This search covers 11 crystals of four elements. The target is a band gap of 0.352 eV, within 0.080 eV, and each candidate gets its own LDA run in CP2K. Earlier calculations give the volume per atom of each candidate. They are listed below.

<table>
<tr><th>candidate</th><th>structure</th><th>volume per atom (Å³)</th></tr>
<tr><td>LaYGa2O6</td><td>R32</td><td>11.136</td></tr>
<tr><td>AlIn3Bi2Sb2</td><td>Cm</td><td>33.613</td></tr>
<tr><td>Cd4SnSeS4</td><td>R3m</td><td>20.622</td></tr>
<tr><td>GePbAsP</td><td>R3m</td><td>27.675</td></tr>
<tr><td>Al2GaSb2P</td><td>I-4m2</td><td>25.134</td></tr>
<tr><td>SiGeSnN4</td><td>I2_12_12_1</td><td>11.432</td></tr>
<tr><td>Al6As3P2N</td><td>P31m</td><td>18.940</td></tr>
<tr><td>SiGeSn6O16</td><td>Immm</td><td>10.823</td></tr>
<tr><td>CdSn3Se2S2</td><td>R-3m</td><td>23.466</td></tr>
<tr><td>CsTi2PC</td><td>P4mm</td><td>23.058</td></tr>
<tr><td>Al3B3PN5</td><td>Cm</td><td>11.596</td></tr>
</table>

Among crystals of four elements, volume per atom and band gap mostly move in opposite directions: a larger volume per atom tends to mean a smaller band gap. This guides our choice.

The first candidate is AlIn3Bi2Sb2. Its band gap comes out as 0.000 eV. Since the result is too low, the next candidate has a smaller volume per atom: GePbAsP, at 27.675 Å³, giving 0.356 eV. This crystal is the one we were looking for.